Finding the biaxial strain in the (0001) plane that gives ScMn2Sb2 (P-3m1) a chosen strain normal to the plane

Our task is to find the biaxial strain in the (0001) plane at which ScMn2Sb2 (P-3m1) has a strain normal to the plane of -2.469 %, within 0.400 %. Calculations with MACE-MPA-0, run in MACE 0.3.16, will answer it. Only the settings -2.4, -1.2, +1.2 and +2.4 % are open to calculation, and no values in between can be tried.

Starting at -2.4 %, we find 2.118 %.

So far the value is too high. Physics gives a clear hint here: a crystal that is stretched in a plane usually gets thinner across it. Following that hint, we move to +1.2 % and obtain -1.576 %.

Drawing a straight line through the last two results, we expect the target at roughly +2.1 %. We run at +2.4 %, the closest available setting, and obtain -3.756 %.

Between +1.2 % and +2.4 % the result passes -2.469 %, but there is no setting in between to try, and neither end lies close enough. We report +1.2 % as the closest, with -1.576 %. A linear estimate places the target near +1.7 %.